Biaxial strain in the (010) plane required for a target density in ZrHfTi2N4 (Pmmm)

The aim is to find the biaxial strain in the (010) plane at which ZrHfTi2N4 (Pmmm) has a density of 8.360 g/cm³, to within 0.020 g/cm³. Calculations were performed with PBEsol using the unnamed plane-wave code. The search is restricted to the computed settings, namely -0.8, 0, +0.8 and +1.6 %.

The first run, at 0 %, gives 8.262 g/cm³.

As stretching a crystal usually lowers its density, and the value obtained so far was too low, the search continued with −0.8 %. The result was 8.367 g/cm³.

With this result the target of 8.360 g/cm³ is met within the tolerance, and the search ends.

For reference, interpolation between the runs gives about −0.747 % for exactly 8.360 g/cm³.